Runs with PBEsol in VASP are used to locate the pressure at which the lattice parameter a of NaLiNb2O6 (R3) equals 5.2671 Å, within 0.0040 Å. Only the following settings are open for runs: 0, 1.5, 3, 4.5 and 6 GPa.

Starting at 0 GPa, the result is 5.3355 Å. With the value too high, 3 GPa is taken next, since pressure usually shortens the lattice parameters. Obtained: 5.2868 Å.

The last two runs, joined by a straight line, put the target near 4.2 GPa. At 4.5 GPa, the nearest setting, the result is 5.2659 Å. The target was 5.2671 Å, and this result is within tolerance. Done.